The question here is which of 15 crystals of space group R3m that contain sulfur has a density of states near the Fermi level of 0.85 states/eV per atom, within 0.03 states/eV per atom. The density of states near the Fermi level was calculated with r2SCAN+rVV10 in VASP, for one candidate at a time. The geometries entering these calculations come from a prior relaxation with PBE+D3(BJ).

The following table gives the known mean atomic mass of each candidate.

```
candidate  mean atomic mass (u)
VS2                        38.4
GaAuTeS                   106.6
Nb2SeS3                    60.2
InAuTeS                   117.9
SnSeS                      76.6
MoSnSe2S2                  72.8
TaMoS4                     67.5
NiPtS2                     79.5
NbS2                       52.3
Ni2TeS                     69.3
ReMoSe2S2                  84.0
In4Te3S3                   93.8
GaSb3Te5S                 110.5
NbMoS4                     52.8
ReMoS4                     68.4
```

The choice is guided by earlier results for crystals of space group R3m that contain sulfur: those with a higher mean atomic mass mostly have a lower density of states near the Fermi level.

A first calculation for ReMoS4 gives 0.62 states/eV per atom.

The value lies below the target. A crystal with a lower mean atomic mass is therefore next: NbS2, whose mean atomic mass is 52.3 u. It gives 0.83 states/eV per atom.

This crystal is the one we were looking for, and the search ends here.